The task is to bring the longitudinal speed of sound of In2AsP (Pmn2_1) to 5.22 km/s, within 0.05 km/s, by changing the share of In replaced by Ga. Each run is an r2SCAN calculation in the unnamed plane-wave code. The choice is limited to 0, 25, 50, 75 and 100 %. A run at a setting in between is not possible.

Our first calculation is at 25 %. It yields 4.68 km/s.
This is too low. One run does not show which way to go, so we try 50 %. It gives 4.95 km/s.
We draw a straight line through the last two results. It meets the target near 75 %. We run at 75 %, the closest setting, and get 5.24 km/s.
This is close enough to 5.22 km/s. The search ends after three runs.